The pressure at which the band gap of SrBi2O6 (P-31m) reaches 1.85 eV, within 0.01 eV, is sought by calculations with r2SCAN in the unnamed code. The available settings are limited to 0, 3, 6, 9 and 12 GPa.

The initial calculation is performed at 0 GPa and yields 1.77 eV.

3 GPa was chosen next and gave 1.85 eV. It was selected because the first run, made at an extreme setting, gave a value that was too low, which leaves only the settings on one side. This lies within the tolerance of the target, and the search is stopped here.